Among 13 crystals of space group P2_1/c, which one has a minimum direct gap of 3.846 eV (within 0.100 eV)? We compute candidates singly with PBE in VASP.

For each candidate, the table gives the formation energy known from earlier calculations.

```
candidate  formation energy (eV/atom)
HfO2                            -3.57
LuTaO4                          -3.21
BaPSe3                          -1.03
SnSe2O6                         -1.05
SnPO3                           -1.80
SnPSe3                          -0.25
CoP2                            -0.56
Na2ZnO2                         -1.38
SrLiSbS3                        -1.18
TaFeO4                          -2.15
SnPS3                           -0.35
SnPTe3                          -0.03
Y2ZrHgO6                        -2.81
```

Earlier results on crystals of space group P2_1/c guide the search. In that group, crystals whose formation energy is higher mostly have a smaller minimum direct gap. We start with BaPSe3, which gives 2.152 eV. That is too low, so we take a crystal with a lower formation energy: TaFeO4, with -2.15 eV/atom. It gives 0.595 eV. This result for TaFeO4 departs from the target despite its formation energy, so the rule of thumb has limits. The search goes on. Since the value is too low, we choose HfO2, with a lower formation energy of -3.57 eV/atom, and obtain 4.069 eV. Fitting a straight line to the last two results places the target at a formation energy of about -3.48 eV/atom. LuTaO4, at -3.21 eV/atom, is the closest of those left, and its result is 3.783 eV. That matches the target 3.846 eV within the tolerance, and the search stops at this crystal after four runs.